# Searching crystals that contain mercury for a target longitudinal speed of sound

One candidate at a time, PET-MAD-S 1.6+D3(BJ) calculations in UPET give the longitudinal speed of sound of 13 crystals that contain mercury, with the aim of reaching 4.63 km/s within 0.06 km/s. Earlier calculations give the following mean nearest-neighbour distance for each of the candidates.

```
candidate             mean nearest-neighbour distance (Å)
CsHgSb (P6_3/mmc)                                    3.21
Cu2HgSiS4 (I-42m)                                    2.23
Be2HgTe2Se (Imm2)                                    2.43
Hg4Te3Se (P-43m)                                     2.75
Mg3HgSe2S2 (Pmm2)                                    2.49
Hg3SeS2 (P3m1)                                       2.58
Hg2TeS (P3m1)                                        2.62
Zn4HgTe5 (Imm2)                                      2.65
Hg7Se2S5 (I-4m2)                                     2.58
Hg3SeS2 (R3)                                         2.57
Cd3Hg2Te5 (R3m)                                      2.82
CdCu4HgSn2Te8 (Amm2)                                 2.63
Cd4HgTe4Se (Imm2)                                    2.75
```

Since earlier results for crystals that contain mercury show that those with a larger mean nearest-neighbour distance mostly have a lower longitudinal speed of sound, the mean nearest-neighbour distance of each candidate offered a guide to where its longitudinal speed of sound would lie.

The search starts with Be2HgTe2Se, which gives a longitudinal speed of sound of 3.87 km/s.

This is too low, so a crystal with a smaller mean nearest-neighbour distance is next: Cu2HgSiS4, whose mean nearest-neighbour distance is 2.23 Å. It gives 4.66 km/s.

This crystal is the one that was looked for, and the search ends after two runs.